## Lattice parameter a of Hf2PS2Cl (single layer) as a function of share of S replaced by Se

For Hf2PS2Cl (single layer), the share of S replaced by Se that gives a lattice parameter a of 3.649 Å within 0.003 Å is determined with PET-OMAD-S, using UPET 0.3.1. Runs are restricted to 0, 25, 50, 75 and 100 %.

A value of 3.621 Å results from the initial run at 25 %. This is too low, and one run does not show which way to go, so a second run is made at 50 %. It gives 3.639 Å. The last two runs, joined by a straight line, point to about 64 %. The nearest setting that can be used is 75 %, where 3.650 Å is found. This lies within the tolerance of the target, and the search is stopped here.